This section searches for the strain along [0001] under uniaxial stress that gives GaInN2 (R-3m) a transverse speed of sound of 3.41 km/s, within 0.01 km/s, using PBEsol in Quantum ESPRESSO. The workflow can run calculations only at 0, +1, +2 and +3 %.

A first run at 0 % yields 3.44 km/s. The first run used the setting at one end of the available range, and its result was too high. That leaves only the settings on one side, so the workflow moves on to +2 %, which gives 3.36 km/s. A straight line through the last two runs reaches the target at about +0.7 %. The nearest setting available is +1 %, which gives 3.41 km/s. That is close enough to 3.41 km/s to fall within the tolerance, and the search stops after three runs.